Calculations with PBEsol in GPAW determine the biaxial strain in the (001) plane at which the volume per atom of InF3 (ReO3 type) comes to 16.560 Å³, within 0.060 Å³. The choice of setting is restricted to -3.6, -2.4, -1.2 and 0 %.

Starting at -2.4 % gives 16.933 Å³.
With the value too high and given that stretching a crystal usually gives it more volume, the next run uses -3.6 %. It gives 16.566 Å³.
This meets the target within the tolerance, and no further runs are needed.